### Determination of the biaxial strain in the (0001) plane at which SiSnC2 (P3m1) attains a target effective electron mass

The biaxial strain in the (0001) plane at which the effective electron mass of SiSnC2 (P3m1) reaches 0.434 mₑ, within 0.004 mₑ, was sought by calculations at the PBEsol level with SIESTA. Structural relaxation had been performed with PBE before the calculations reported here. The accessible settings are restricted to -2.4, -1.2, 0, +1.2 and +2.4 %, and no runs are possible at any other value.

The first run, at 0 %, gave 0.384 mₑ. With the value below the target and only one run available, a second point was required. At +1.2 %, 0.375 mₑ was obtained. The last step led away from the target. Accordingly, the next calculation was performed at -1.2 %, on the other side, yielding 0.435 mₑ. The target of 0.434 mₑ is thus met within the tolerance, and the search is ended after three runs. By interpolation between the runs, exactly 0.434 mₑ would be reached at about -1.18 %.